Calculations with PET-OMAD-S in UPET 0.3.1 determine the linear thermal expansion coefficient at 300 K of 12 crystals that contain bismuth, one at a time, until one comes to 13.3 ×10⁻⁶/K, within 1.0 ×10⁻⁶/K. Below is the bulk modulus of each candidate, taken from earlier calculations.

| candidate | bulk modulus (GPa) |
|---|---|
| Li9BiSb2 (Immm) | 31.10 |
| TlBiS2 (R-3m) | 43.02 |
| CoBi (NiAs type) | 114.63 |
| Li3Bi (Fm-3m) | 27.67 |
| Mg2Ag2BiSb (P-4m2) | 58.91 |
| Au2Bi (cubic Laves) | 120.03 |
| Sc2BiSb (P4/mmm) | 67.72 |
| In4BiP3 (I-42m) | 52.87 |
| LaBi3 (Cu3Au type) | 50.91 |
| BaMg2BiAs (C2/m) | 38.66 |
| RhBi (NiAs type) | 126.14 |
| PtBiSe (P2_13) | 100.45 |

For crystals that contain bismuth, earlier results link the bulk modulus to the linear thermal expansion coefficient at 300 K: where the bulk modulus is higher, the linear thermal expansion coefficient at 300 K is mostly smaller. The choice of candidates follows this.

TlBiS2 comes first and gives a linear thermal expansion coefficient at 300 K of 24.3 ×10⁻⁶/K.

The result exceeds the target. Sc2BiSb, whose bulk modulus is higher at 67.72 GPa, follows and gives 12.9 ×10⁻⁶/K.

This is the crystal sought. The search took two runs.